We seek the biaxial strain in the (0001) plane that brings the mean nearest-neighbour distance of Zr3Ge3N8 (R3) to 1.9238 Å. The tolerance is 0.0005 Å. Calculations use PBE in GPAW 26.7.0. Calculations are available only at 0, +0.8, +1.6 and +2.4 %.

A first run at +0.8 % yields 1.9204 Å.

The value so far is too low. Since stretching a crystal usually moves its atoms apart, the next run uses +1.6 %. It gives 1.9237 Å. The target is reached within the tolerance. In total, two runs were made.